Finding the share of Ge replaced by Si for a set lattice parameter b in ZnGeP2 (P-4m2)

At which share of Ge replaced by Si does the lattice parameter b of ZnGeP2 (P-4m2) come to 5.3086 Å, within 0.0060 Å? Calculations with HSE06 in the unnamed code answer this. Runs are possible at 0, 33.3, 66.7 and 100 % only.

A first run at 33.3 % returns 5.3484 Å.

The result lies above the target. A second run at 100 % shows the direction and gives 5.2643 Å.

A straight line through the last two runs reaches the target at about 65 %. The nearest available setting is 66.7 %, and it gives 5.3057 Å.

This result is close enough to 5.3086 Å, and the search ends after three runs.